Locating a target density of states near the Fermi level within crystals that contain bismuth

From a set of 13 crystals that contain bismuth, a crystal with a density of states near the Fermi level of 0.183 states/eV per atom, within 0.020 states/eV per atom, is to be found by successive PBE calculations with CP2K 2026.2. Values of the mean nearest-neighbour distance from earlier calculations are given below for all candidates.

| candidate | mean nearest-neighbour distance (Å) |
|---|---|
| Cd2Bi (P6/mmm) | 3.11 |
| Ni3Sn2Bi2 (Cm) | 2.67 |
| AuBi2 (P6/mmm) | 3.18 |
| In2Bi (cubic Laves) | 3.35 |
| NbPb2BiO6 (P4/mmm) | 2.26 |
| LuPtBi (half-Heusler) | 2.90 |
| Nb2BiSbS4 (P-3m1) | 2.58 |
| TaBiSe4 (Cm) | 2.64 |
| HgSnBi2 (R3m) | 2.95 |
| SnPbBi2O6 (P4/mmm) | 2.38 |
| Sr2NbBiO6 (P4/mmm) | 2.26 |
| BiSe (rock salt) | 3.09 |
| SnPbBi2 (P3m1) | 3.15 |

The choice of candidates is guided by earlier results for crystals that contain bismuth, in which those with a larger mean nearest-neighbour distance mostly show a higher density of states near the Fermi level.

Calculation of the first candidate, In2Bi, gives 0.614 states/eV per atom. The value exceeds the target, so a candidate with a smaller mean nearest-neighbour distance is chosen. For Nb2BiSbS4 (2.58 Å), 0.240 states/eV per atom is obtained. A linear estimate from the last two results puts the target near a mean nearest-neighbour distance of 2.46 Å. The nearest remaining candidate, SnPbBi2O6, with 2.38 Å, yields 0.172 states/eV per atom. This result is within the tolerance, so this crystal was identified as the one sought.